### Locating a specified volume per atom among crystals of space group R-3

Candidates: 12 crystals of space group R-3. The volume per atom of each is calculated in turn with PET-OMat-S in UPET until one reaches 19.15 Å³ within 0.30 Å³.

The candidates and their known mean atomic mass values are as follows.

```
candidate	mean atomic mass (u)
K6InAuS4	56
TiZnO3	32
La2MgTiO6	45
ZnCdC2O6	30
NiCu5Sn6	91
YScB2O6	25
Ti2AlFeO6	27
Cu2PtWO6	60
Ba2Zr2Hf3O12	62
La2HfPbO6	76
La2AlFeO6	46
HfCoO3	57
```

For crystals of space group R-3, earlier results show that those with a higher mean atomic mass mostly have a larger volume per atom. The next candidate is chosen on this basis.

Ba2Zr2Hf3O12 is calculated first. Its volume per atom is 14.44 Å³. Since the value falls short of the target, La2HfPbO6 is chosen next for its higher mean atomic mass of 76 u. Result: 16.56 Å³. To raise the value, a crystal with a higher mean atomic mass is taken: NiCu5Sn6, at 91 u. Its result is 18.99 Å³. This crystal satisfies the requirement, so no further candidates are checked. Total: three runs.